Finding a crystal with a set volume per atom among crystals of space group Pmmm

Goal: find among 9 crystals of space group Pmmm a crystal whose volume per atom is 30.34 Å³, within 0.70 Å³. Each candidate was calculated separately with r2SCAN in VASP 6.6.1.

The candidates and their already known mean atomic masses were as follows.

| candidate | mean atomic mass (u) |
|---|---|
| HfTi3O8 | 38 |
| CdZnS2 | 60 |
| Cd3SnTe2Se2 | 109 |
| SiGeSn2S8 | 50 |
| Cd2Pb2Te3Se | 138 |
| Ge3SnTe4 | 106 |
| CoPdPtW | 136 |
| TaCoIrRu | 133 |
| Zr2SiSnO8 | 38 |

Earlier results for crystals of space group Pmmm showed that those with a higher mean atomic mass mostly have a larger volume per atom. This guided the choice of candidates.

For SiGeSn2S8, the first candidate, the result was 21.36 Å³. This was too low, so a crystal with a higher mean atomic mass came next: Ge3SnTe4, whose mean atomic mass is 106 u. It gave 28.04 Å³. Following a straight line through the last two points, we aimed for a mean atomic mass of about 125 u. The nearest remaining crystal, TaCoIrRu at 133 u, gave 13.81 Å³. The result of TaCoIrRu moved away from the target despite its mean atomic mass, so the rule of thumb did not hold here. We continued. Since the result was too low, we chose Cd2Pb2Te3Se, with a higher mean atomic mass (138 u). Its result was 30.19 Å³. So this was the crystal in question, found after four runs.